Finding a crystal with a set lattice parameter a among crystals with the wurtzite structure

The goal is a lattice parameter a of 4.301 Å, to within 0.050 Å, among 10 crystals with the wurtzite structure. Candidates are calculated one after another with optB88-vdW in SIESTA. The candidates and their known mean atomic mass:

```
candidate  mean atomic mass (u)
CdSe                      95.69
HgTe                     164.09
SiSn                      73.40
VN                        32.47
BN                        12.41
PbO                      111.60
MgS                       28.18
CdS                       72.23
HgS                      116.33
ZnS                       48.72
```

Guide for the choice: in earlier results for crystals with the wurtzite structure, the lattice parameter a was mostly larger where the mean atomic mass was higher. First run: ZnS, giving 3.859 Å. Too low, so next comes a crystal with a higher mean atomic mass: SiSn, at 73.40 u. It gives 4.308 Å. This crystal matches the target value 4.301 Å, so the search stops after two runs.